## Finding a wanted formation energy among crystals of space group P1

Which of 10 crystals of space group P1 has a formation energy of -0.40 eV/atom, within 0.10 eV/atom? The formation energy is calculated one candidate at a time with MACE-MPA-0 in MACE.

The table below lists the mean nearest-neighbour distance of each candidate from earlier calculations.

\begin{tabular}{lr}
\hline
candidate & mean nearest-neighbour distance (Å) \\
\hline
Li4Ge3SnN4O4 & 1.855 \\
Si2As3PO14 & 1.671 \\
Al3GaIn2N6 & 1.953 \\
TiSi2GeN4O2 & 1.726 \\
ZrTi2Si3O12 & 1.692 \\
MgHf2CdFe4Re4 & 2.647 \\
La8SeS7O4 & 2.604 \\
Al3Ga5O12 & 1.919 \\
La2B4BrClO8 & 1.680 \\
Co2NiCu3Ir2 & 2.507 \\
\hline
\end{tabular}

The choice is guided by earlier results for crystals of space group P1. In these, the formation energy is mostly higher where the mean nearest-neighbour distance is larger.

The first candidate is La2B4BrClO8. Its formation energy comes out at -2.85 eV/atom. The value is below the target, so we pick a larger mean nearest-neighbour distance. La8SeS7O4 has 2.604 Å and gives -2.73 eV/atom. This is too low. A crystal with a larger mean nearest-neighbour distance is next: MgHf2CdFe4Re4, with 2.647 Å. It gives -0.02 eV/atom. Result: none found. The search rule and the data collected place the mean nearest-neighbour distance of the wanted crystal between 2.604 Å and 2.647 Å. Every candidate not yet tried lies outside this range. The closest value was MgHf2CdFe4Re4's, at -0.02 eV/atom.